At which share of Cd replaced by Zn does the lattice parameter b of MgCdTe2 (R3m) reach 4.4675 Å, within 0.0090 Å? To answer this, calculations with PBEsol in Quantum ESPRESSO 7.5 are run at several settings. In answering it, we can draw only on calculations at 0, 33.3, 66.7 and 100 %, the settings at which runs are possible.

The search opens with a run at 33.3 %, and the result is 4.5225 Å. Because the value exceeds the target and one point alone does not reveal the trend, we add a run at 0 %, which yields 4.5802 Å.

From the last two points, a straight line hits the target at about 65 %. Running at 66.7 %, as close as the settings allow, yields 4.4634 Å. Since this is within the tolerance, no further runs are needed, and the search ends after three runs.